Protocol: the share of Sn replaced by C needed for a target density of Si2Sn (Cm)

Aim: the share of Sn replaced by C that brings the density of Si2Sn (Cm) to 3.97 g/cm³, within 0.03 g/cm³. Method: PET-OMAD-S in UPET. My calculations are restricted to the settings 0, 25, 50, 75 and 100 %, so I cannot evaluate any value in between.

The first run, at 50 %, gives 3.75 g/cm³. Too low so far. Since a single point does not tell me the direction, I run at 100 % as well and obtain 2.84 g/cm³. I reverse the direction and run at 0 %. It yields 3.98 g/cm³. The result lies within the tolerance. I end the search after three runs. Interpolating between the runs, I would expect exactly 3.97 g/cm³ at about 2.2 %.